# Matching a target minimum optical phonon frequency within crystals that contain copper

Task: among 9 crystals that contain copper, find one with a minimum optical phonon frequency of 67.24 cm⁻¹, within 4.00 cm⁻¹. Method: PET-OMat-S. Program: UPET 0.3.1. One candidate per run. The candidates and their volume per atom, as known from earlier calculations, are as follows.

| candidate | structure | volume per atom (Å³) |
|---|---|---|
| Nb3AlCuMo3 | Pmm2 | 16.2 |
| Cu3Pd2 | R-3m | 13.4 |
| InCo3NiCu3 | P-6m2 | 12.5 |
| CoCuSiGe | Pmc2_1 | 13.4 |
| CuGeAsSe | R3m | 22.6 |
| MnNi2Cu2 | I4/mmm | 11.6 |
| CuHgTeS | R3m | 25.5 |
| CuAuSn2 | Pnnm | 21.8 |
| CuAg2HgAs2S6 | P1 | 22.4 |

Guide for the search: in earlier results for crystals that contain copper, the minimum optical phonon frequency is mostly lower where the volume per atom is larger. First candidate: CuAg2HgAs2S6. Its minimum optical phonon frequency comes out at 25.00 cm⁻¹. The last result is too low, so the search moves to a smaller volume per atom. Nb3AlCuMo3 (16.2 Å³) gives 69.31 cm⁻¹. This crystal is the one sought. The search ends.